# Exercise: choosing among elemental crystals by elastic constant C11

Task: search 13 elemental crystals for an elastic constant C11 of 221.6 GPa within 10.0 GPa, running SevenNet-l3i5 in SevenNet for one candidate at a time.

From earlier calculations, the candidates have the following values of mean nearest-neighbour distance.

| candidate | mean nearest-neighbour distance (Å) |
|---|---|
| In (bcc) | 3.3067 |
| Tc (hcp) | 2.7260 |
| As (Pm-3m) | 2.7268 |
| Ti (fcc) | 2.9048 |
| Ir (fcc) | 2.7407 |
| Au (fcc) | 2.9488 |
| Si (diamond) | 2.3671 |
| Ca (bcc) | 3.7912 |
| Sn (bcc) | 3.3086 |
| Ag (bcc) | 2.8683 |
| Be (hcp) | 2.2266 |
| Sn (diamond) | 2.8812 |
| In (fcc) | 3.3933 |

Earlier results for elemental crystals show that a larger mean nearest-neighbour distance mostly goes with a lower elastic constant C11. This guides the choice.

The first candidate is Sn (diamond), with an elastic constant C11 of 34.7 GPa.

The result is below the target, so we move to a smaller mean nearest-neighbour distance and take Be, at 2.2266 Å. Result: 227.2 GPa.

This is the one looked for. It agrees with 221.6 GPa within the tolerance.